## Search for a target Drude plasma energy among crystals that contain copper

Which of 9 crystals that contain copper has a Drude plasma energy of 8.020 eV, within 0.060 eV? The Drude plasma energy is calculated for one candidate at a time with LDA in SIESTA 5.4.2.

Earlier calculations give the following volumes per atom for the candidates.

```
candidate,volume per atom (Å³)
ScCu (CsCl type),15.673
AlCuAg (P3m1),14.087
CuPt2 (CdI2 type),13.591
Cu3Pt (Pmmm),11.950
Al2Cu (CdI2 type),13.855
In2CuAu (P-3m1),19.320
CuAuSn2 (P-3m1),19.728
CuAgRu (P3m1),13.530
CuPt (R-3m),13.091
```

Earlier results for crystals that contain copper show that those with a larger volume per atom mostly have a higher Drude plasma energy, which guides the choice of candidates.

For AlCuAg, the first candidate, the Drude plasma energy comes out as 7.801 eV. Since the value is too low, ScCu follows, with its larger volume per atom of 15.673 Å³. The result is 5.359 eV. Against the rule of thumb, ScCu lies further from the target, a sign that volume per atom is not all that counts. To raise the result, CuAuSn2, with a larger volume per atom of 19.728 Å³, is calculated next: 8.034 eV. This meets the target of 8.020 eV within the tolerance, so the crystal is the one looked for.